Setting the minimum direct gap of SiGeC14 (Imm2) through adjustment of the biaxial strain in the (100) plane

For SiGeC14 (Imm2), the biaxial strain in the (100) plane is sought at which the minimum direct gap equals 2.386 eV within 0.030 eV. The search uses HSE06@PBE as implemented in GPAW 26.7.0. Note on method: the structures were relaxed with PBE ahead of, and independently of, the calculations reported here. Only the settings -0.75, 0, +0.75 and +1.5 % are available for these runs.

The search begins at -0.75 %, where the value is 2.707 eV. Next is 0 %, which gives 2.537 eV. It was chosen because the first run, at an extreme of the range, gave a value above the target, so only one side of the range was left to search. Fitting a straight line to the last two results puts the target at roughly +0.67 %. The closest setting that can be used is +0.75 %, and it gives 2.365 eV. The result is within tolerance, which concludes the search.

The runs described above are listed in the table below in the order in which they were carried out.

```
strain (%)	minimum direct gap (eV)
-0.75	2.707
0	2.537
0.75	2.365
```